At what pressure does the isotopically pure lattice thermal conductivity at 300 K of La2O3 (P-3m1) come to 4.7 W/(m K) (within 0.4 W/(m K))? To find out, we ran PET-MAD-S 1.6 calculations in UPET 0.3.1. Only a fixed set of settings is available for runs, namely 0, 2.5, 5, 7.5 and 10 GPa.

Starting at 7.5 GPa, we get 8.6 W/(m K). That is too high, and from one run we cannot tell which way to go, so the second run is at 5 GPa. It gives 6.6 W/(m K). The last two runs, joined by a straight line, point to about 2.6 GPa. So we take 2.5 GPa, the closest available setting, which gives 4.8 W/(m K). This is close enough to the target of 4.7 W/(m K), which ends the search after three runs.

Every run from the steps above, in order:

| pressure (GPa) | lattice thermal conductivity at 300 K, single isotopes (W/(m K)) |
|---|---|
| 7.5 | 8.6 |
| 5 | 6.6 |
| 2.5 | 4.8 |